Screening crystals that contain germanium for a given volume per atom

We search 11 crystals that contain germanium for a volume per atom of 22.6 Å³, within 0.5 Å³. Each candidate is calculated in turn with PBE in VASP.

For all candidates, the mean atomic mass is known in advance. It is given below.

| candidate | mean atomic mass (u) |
|---|---|
| Si3Ge2C3 (P3m1) | 33.19 |
| SiGeSn2O8 (P2/m) | 38.84 |
| ZrGeH2 (Pmm2) | 41.47 |
| GeSn2C (P-4m2) | 80.52 |
| YInSiGeO7 (P1) | 37.86 |
| Y2Ru2SiGe (Pmn2_1) | 80.11 |
| Ge2SnTe3 (Immm) | 107.80 |
| HfMoGe2 (Immm) | 104.92 |
| Ta2WGe6 (C222) | 109.06 |
| ZrHfTiGeO8 (I-4) | 43.18 |
| PdGe (Pmma) | 89.53 |

Among crystals that contain germanium, earlier results link a higher mean atomic mass to a larger volume per atom in most cases. This guides the search.

1. For SiGeSn2O8, the first candidate, the volume per atom is 10.7 Å³.
2. Since the result is too low, Ge2SnTe3 comes next. Its mean atomic mass of 107.80 u is higher. The calculation gives 29.1 Å³.
3. From the last two results, a linear estimate gives a mean atomic mass of about 83.44 u. Among the remaining crystals, GeSn2C is nearest, at 80.52 u. The calculation gives 22.6 Å³.

This is the crystal that was looked for. The search took three runs.